I wanted to find out which of 11 crystals that contain titanium had an electron–phonon coupling constant of 0.964, within 0.020. The candidates were calculated one at a time with PBEsol in the unnamed code. For each candidate, the Drude plasma energy was known from earlier calculations. The values were as follows.

```json
[
  {"candidate": "Ti2O", "structure": "CdI2 type", "Drude plasma energy (eV)": 3.63},
  {"candidate": "HfTi2C3", "structure": "I4/mmm", "Drude plasma energy (eV)": 2.86},
  {"candidate": "Ti2AlC", "structure": "R3m", "Drude plasma energy (eV)": 3.54},
  {"candidate": "Ti2C", "structure": "R-3m", "Drude plasma energy (eV)": 3.68},
  {"candidate": "Ti2AlMo", "structure": "Heusler", "Drude plasma energy (eV)": 3.56},
  {"candidate": "Ti2TaC2N", "structure": "P-3m1", "Drude plasma energy (eV)": 6.32},
  {"candidate": "Ti2AlCu", "structure": "P4mm", "Drude plasma energy (eV)": 3.52},
  {"candidate": "LiTi2", "structure": "I4/mmm", "Drude plasma energy (eV)": 3.58},
  {"candidate": "TiGa2Ag", "structure": "P4/mmm", "Drude plasma energy (eV)": 4.55},
  {"candidate": "TiTaN2", "structure": "P-3m1", "Drude plasma energy (eV)": 4.98},
  {"candidate": "TiTa2W", "structure": "Heusler", "Drude plasma energy (eV)": 7.84}
]
```

Earlier results for crystals that contain titanium showed that those with a higher Drude plasma energy mostly had a larger electron–phonon coupling constant, and this was used to guide the choice of candidates.

For the first candidate, Ti2C, the electron–phonon coupling constant was 0.323. To bring the value up, a candidate with a higher Drude plasma energy was needed. The choice was Ti2TaC2N, at 6.32 eV, and its result was 0.539. This was too low, so a crystal with a higher Drude plasma energy was chosen next: TiTa2W, whose Drude plasma energy was 7.84 eV. It gave 0.956. This identified the crystal that had been sought, so no more candidates were checked.